### Finding the biaxial strain in the (100) plane at which Al2CuRu (P4/mmm) reaches a wanted mean nearest-neighbour distance

For Al2CuRu (P4/mmm), we ask which biaxial strain in the (100) plane gives a mean nearest-neighbour distance of 2.569 Å, with a tolerance of 0.001 Å, and answer it with PBE runs in VASP 6.6.1. Runs can be performed at -3, -2, -1 and 0 %, but not at any intermediate setting.

A first run at -2 % gives 2.575 Å. Given that stretching a crystal usually moves its atoms apart, we step from a result that is too high to -3 %. There we find 2.569 Å. This matches the target of 2.569 Å within the tolerance, so the search ends.